At which biaxial strain in the (001) plane does the in-plane stress of Zr2HfGeO8 (I-4) reach 4.3 GPa, within 0.5 GPa? Runs with MACE-MPA-0 in MACE 0.3.16 answer this. Only the settings -1, -0.5, +0.5 and +1 % are available for calculation, and no values in between can be run.

The first run, at −0.5 %, gives −2.3 GPa. It is known that more stretching needs more tensile stress. Because the current value is too low, the next run used +0.5 % and obtained 2.2 GPa.

A straight line through the last two runs reaches the target at about +0.97 %. The nearest available setting, +1 %, gives 4.4 GPa. That result is within the tolerance, and the search stops after three runs.